Among 11 crystals that contain phosphorus, a crystal with a formation energy of −0.908 eV/atom is sought, within a tolerance of 0.090 eV/atom. Each candidate is calculated in turn, with r2SCAN in the unnamed code. For each candidate, the volume per atom is available from earlier work and is summarised here.

| candidate | structure | volume per atom (Å³) |
|---|---|---|
| CrWPO | P4/nmm | 16.3 |
| Al6GaP7 | Cm | 20.5 |
| Cd2SiSnP4 | I-4 | 23.3 |
| GaInP2 | P3m1 | 23.0 |
| Li6AsPO8 | Pm | 10.0 |
| Nb4As3P | Cm | 17.2 |
| AlPO4 | I-4 | 15.4 |
| AlBiAsP | R3m | 27.3 |
| MgSiP2 | I-42d | 20.9 |
| CdGeSbP | R3m | 27.4 |
| Ga3PN2 | P3m1 | 14.1 |

Previous results for crystals that contain phosphorus point to a common tendency, namely that a larger volume per atom mostly accompanies a higher formation energy. This informs the choice.

The first calculation, for GaInP2, yielded −0.403 eV/atom. As the value is too high, the search moved to a smaller volume per atom, choosing Al6GaP7 (20.5 Å³). The calculation gave −0.715 eV/atom. Drawing a straight line through the previous two results pointed to a volume per atom of about 19.0 Å³. Among those left, Nb4As3P (17.2 Å³) was closest. Its result was −0.874 eV/atom. This identifies the crystal in question, and no further candidates were examined.